**Searching among crystals that contain strontium for a target band gap**

Which of 11 crystals that contain strontium has a band gap of 4.4 eV, within 0.2 eV, is settled here by calculating the candidates one after another with SCAN in GPAW 26.7.0.

Earlier calculations give the volume per atom of each candidate, as listed below.

<table>
<tr><th>candidate</th><th>structure</th><th>volume per atom (Å³)</th></tr>
<tr><td>SrO</td><td>rock salt</td><td>17.174</td></tr>
<tr><td>SrF2</td><td>fluorite</td><td>16.109</td></tr>
<tr><td>SrAu5</td><td>P6/mmm</td><td>21.116</td></tr>
<tr><td>SrLiAs</td><td>P-6m2</td><td>24.105</td></tr>
<tr><td>SrHg2</td><td>P6/mmm</td><td>28.092</td></tr>
<tr><td>SrHfO3</td><td>cubic perovskite</td><td>13.880</td></tr>
<tr><td>SrCaO2</td><td>R-3m</td><td>15.452</td></tr>
<tr><td>SrZrO3</td><td>cubic perovskite</td><td>14.123</td></tr>
<tr><td>SrAl2Si2</td><td>P-3m1</td><td>22.579</td></tr>
<tr><td>SrTiO3</td><td>cubic perovskite</td><td>11.952</td></tr>
<tr><td>SrMg2As2</td><td>P-3m1</td><td>24.987</td></tr>
</table>

Within crystals that contain strontium, earlier results show that the band gap is mostly smaller where the volume per atom is larger. This tendency guides the selection.

With SrZrO3 as the first candidate, the result is 4.0 eV. With the value too low, SrHfO3 follows, having a smaller volume per atom of 13.880 Å³. It gives 4.3 eV. Since the result is close enough to the target of 4.4 eV, this is the crystal sought, found after two runs.